**Finding the share of Ga replaced by In that gives Ga3AlN4 (Pmc2_1) a chosen mean nearest-neighbour distance**

Which share of Ga replaced by In gives Ga3AlN4 (Pmc2_1) a mean nearest-neighbour distance of 1.94 Å, within 0.01 Å? To find out, we calculate the mean nearest-neighbour distance with PBE in Quantum ESPRESSO at several settings. We can carry out runs at 0, 50, 83.3 and 100 % and at no other settings.

The first run, at 83.3 %, gives 2.00 Å. The value is too high, but from one run we cannot tell the direction. So we try 0 %, which gives 1.94 Å. This meets the tolerance, and no further runs are needed.